To find which of 11 crystals that contain indium reaches a density of 9.2 g/cm³ within 0.2 g/cm³, the candidates are calculated one by one with PBE+D3(BJ) in GPAW. The mean atomic mass is already known for every candidate and is listed below.

| candidate | structure | mean atomic mass (u) |
|---|---|---|
| GaInSb2 | P-4m2 | 107.0 |
| InBi | P4/nmm | 161.9 |
| AlIn3Bi2Sb2 | Fmm2 | 129.1 |
| InSb | zinc blende | 118.3 |
| In3SbP2 | P3m1 | 88.0 |
| LuInCu2 | Heusler | 104.2 |
| In6TeSe2S3 | Cm | 89.2 |
| InAuSe2 | P3m1 | 117.4 |
| GaIn3Te2S2 | P3m1 | 91.7 |
| VInSe4 | P2/m | 80.3 |
| GaInS2 | Pm | 62.2 |

For crystals that contain indium, earlier results indicate that a higher mean atomic mass usually comes with a higher density. The search uses this as a guide.

With GaIn3Te2S2 as the first candidate, the result is 5.2 g/cm³.

To bring the value up, the next candidate is InBi, whose mean atomic mass is higher at 161.9 u. The result is 9.2 g/cm³.

The tolerance is satisfied, which identifies this crystal as the one the search was looking for.